Which of the crystals that contain yttrium has the wanted longitudinal speed of sound

Which of 10 crystals that contain yttrium has a longitudinal speed of sound of 4.7 km/s, within 0.1 km/s? The longitudinal speed of sound is calculated with SevenNet-0 in SevenNet, one candidate at a time.

The following table gives the mean atomic mass, known in advance, for all candidates:

```json
[
  {"candidate": "YSc4InN6", "structure": "C2/m", "mean atomic mass (u)": 38.97},
  {"candidate": "YSc2In2N5", "structure": "Cm", "mean atomic mass (u)": 47.85},
  {"candidate": "YSc4Al2N7", "structure": "Cm", "mean atomic mass (u)": 30.05},
  {"candidate": "YAlO3", "structure": "cubic perovskite", "mean atomic mass (u)": 32.78},
  {"candidate": "Lu2YBi3O9", "structure": "P31m", "mean atomic mass (u)": 80.65},
  {"candidate": "LuYO3", "structure": "P3m1", "mean atomic mass (u)": 62.37},
  {"candidate": "YScN2", "structure": "P4/nmm", "mean atomic mass (u)": 40.47},
  {"candidate": "YSc6GaN8", "structure": "P-1", "mean atomic mass (u)": 33.78},
  {"candidate": "LaYSc2O6", "structure": "Pmn2_1", "mean atomic mass (u)": 41.37},
  {"candidate": "YAlO3", "structure": "R32", "mean atomic mass (u)": 32.78}
]
```

For crystals that contain yttrium, mean atomic mass and longitudinal speed of sound mostly move in opposite directions in earlier results. A higher mean atomic mass thus points to a lower longitudinal speed of sound. This rule is limited to crystals that contain yttrium.

For the first candidate, YAlO3 (cubic perovskite), the longitudinal speed of sound is 8.1 km/s. The result is above the target, so we pick a crystal with a higher mean atomic mass. This is Lu2YBi3O9, with 80.65 u. It yields 4.1 km/s. This is too low. The next candidate should have a lower mean atomic mass. LuYO3, at 62.37 u, gives 5.1 km/s. The search ends without a match. The results so far and the search rule place the wanted mean atomic mass between 62.37 u and 80.65 u. None of the untried candidates falls in that range. The closest result was 5.1 km/s, for LuYO3.